Which of 17 crystals of four elements has a formation energy of −1.513 eV/atom, within 0.040 eV/atom? We calculate the formation energy with PBE+D3(BJ) in GPAW, one candidate at a time. The mean atomic mass is already known for every candidate. Here it is:

```
candidate,mean atomic mass (u)
ZrVAs2Cl2 (Pm),60
ScSb3Te4Se2 (Pm),108
ReWTe3Se (P3m1),139
TiSn2Se2S4 (C2/m),63
TaW3Se4S4 (P3m1),98
Pt4Te3Se4S (P3m1),126
VWTeS3 (Pmn2_1),76
AlAuTeS (R3m),96
BiSbTe2Se (P2/m),133
Hf2TaSe2S4 (P-3m1),92
Mo4Te2SeS5 (P3m1),73
HfW3Te3Se5 (Pm),126
VSnSe2S2 (Pm),65
In2CdSiO6 (P-6m2),47
WMo2SnSe8 (P-6m2),94
Hf4PtSe2S8 (Cm),88
HfW3Se4S4 (P-6m2),98
```

Earlier results for crystals of four elements show that those with a higher mean atomic mass mostly have a higher formation energy. We use this to guide the choice.

We begin with HfW3Se4S4 and get −0.853 eV/atom.

The result is too high. We move to a lower mean atomic mass and take ZrVAs2Cl2 (60 u). It gives −0.755 eV/atom.

The result for ZrVAs2Cl2 moved away from the target. That goes against the rule of thumb. So the mean atomic mass is not all that counts. The search goes on. We are above the target. So we look for a lower mean atomic mass. In2CdSiO6, at 47 u, gives −1.533 eV/atom.

This is the crystal we were looking for.